Reaching a target formation energy for GaIn3O6 (R3) by adjusting the share of In replaced by Al

In this example we search for a value of the share of In replaced by Al. At that value, the formation energy of GaIn3O6 (R3) should be -2.656 eV/atom, give or take 0.080 eV/atom. We use PBEsol in VASP for every run. Keep in mind that only a few settings are available. They are 0, 33.3, 66.7 and 100 %.

First we try 0 %. We obtain -1.716 eV/atom. The first run sat at one end of the range of settings, and its result came out too high. That leaves settings on one side only. The next run, at 66.7 %, gives -2.440 eV/atom. Draw a straight line through the last two runs. It reaches the target at about 87 %. The nearest available setting is 100 %, which gives -2.847 eV/atom. Between 66.7 % and 100 % there are no more settings to try. The target of -2.656 eV/atom sits between their two results. Both results fall outside the tolerance. We report 100 % as the closest, with -2.847 eV/atom. A straight line through both results meets the target near 84 %.